This search covers 13 crystals that contain titanium. The target volume per atom is 22.98 Å³, within 0.20 Å³. Candidates are calculated one after the other with r2SCAN+D3(BJ) in GPAW. Each candidate's mean atomic mass is already available:

```
candidate	structure	mean atomic mass (u)
HfTiSe4	P2/m	90
TiSeS	P-3m1	53
HfTiVTe2S4	Cm	73
Zr2TiSe5S	Cm	73
TiSe2	Pa-3	69
TiSnS4	P3m1	49
TiSb2O6F2	P-3m1	39
TiSeS	P6_3mc	53
Ti2Te3Se3	Pm	89
TiSn2Se3S3	P3m1	69
ZrTiSeS3	P3m1	52
ZrTiSe4	P2/m	76
HfTiTeSe2S	P3m1	91
```

The choice uses a trend seen before in crystals that contain titanium. Crystals of this kind with a higher mean atomic mass mostly have a larger volume per atom.

1. The search starts with ZrTiSe4. Result: 23.55 Å³.
2. The result is too high. Next is a crystal with a lower mean atomic mass: HfTiVTe2S4, with 73 u. It gives 22.92 Å³.

The result is within the tolerance. This crystal is the answer. The search took two runs.